The objective is a minimum direct gap of 0.94 eV for InP (zinc blende), to within 0.04 eV, by adjusting the thickness of a film with (110) faces. Each run is an optB86b-vdW calculation in VASP 6.6.1. Structural relaxation was carried out in advance with PBE, not with the method used for the values reported here. Calculations are available only at the following settings: 4.2, 8.4, 12.6 and 16.8 Å.

At 8.4 Å, the initial run gives 1.15 eV. The result lies above the target. To establish the direction, a second run is carried out at 16.8 Å, which yields 0.82 eV. The results at 8.4 Å and 16.8 Å lie on either side of the target. A run at 12.6 Å, between them, gives 0.93 eV. The result is close enough to the target, and the search stops after three runs.